## Finding the biaxial strain in the (0001) plane that gives BaTiO3 (R3m) a target minimum direct gap

For BaTiO3 (R3m), we search for the biaxial strain in the (0001) plane that gives a minimum direct gap of 2.57 eV within 0.03 eV, using LDA in FLEUR. All structures use geometries that PBE relaxed beforehand. A run is possible at -3, -1.5, 0, +1.5 and +3 %, and at no setting in between or beyond.

At 0 %, the first calculation yields 2.98 eV.
The result exceeds the target. To learn which way to move, we add a run at -1.5 % and get 2.81 eV.
A straight line through the two latest runs hits the target at roughly -3.6 %. At -3 %, the nearest available setting, the result is 2.57 eV.
That matches the target of 2.57 eV within the tolerance, and the search ends after three runs.

This table collects the runs described so far and keeps their order of execution.

| strain (%) | minimum direct gap (eV) |
|---|---|
| 0 | 2.98 |
| -1.5 | 2.81 |
| -3 | 2.57 |